**Candidates among crystals of space group R3m for a specified elastic constant C13**

The aim is to find, among 13 crystals of space group R3m, a crystal with an elastic constant C13 of 69 GPa, to within 3 GPa. Each candidate is calculated in turn with SevenNet-l3i5 in SevenNet. Earlier calculations give the volume per atom of each candidate:

\begin{tabular}{lr}
\hline
candidate & volume per atom (Å³) \\
\hline
Zn3CdSe3S & 24.24 \\
Sc2Zn3O6 & 12.59 \\
ZrSnO3 & 15.34 \\
SrTiO3 & 12.37 \\
Li2Sn2C3 & 14.06 \\
MgRuN2 & 12.70 \\
Mg3Zn2Se2S3 & 23.39 \\
GaIn3As2N2 & 20.63 \\
V4SeS7 & 18.57 \\
Zn4CdTe4Se & 29.63 \\
Li3VTe3S & 29.85 \\
MgRhP2 & 20.67 \\
HfCrCN & 10.54 \\
\hline
\end{tabular}

Among crystals of space group R3m, a larger volume per atom has mostly gone with a lower elastic constant C13 in earlier results. This guides which candidate I try next.

1. The first candidate is Zn3CdSe3S, and its elastic constant C13 comes out as 39 GPa.
2. That is too low, so I turn to a crystal with a smaller volume per atom: GaIn3As2N2, at 20.63 Å³. It gives 52 GPa.
3. The linear estimate from the last two runs is a volume per atom near 15.91 Å³. The closest remaining candidate is ZrSnO3, at 15.34 Å³. It gives 67 GPa.

The result is close enough to 69 GPa. I take this crystal as the answer.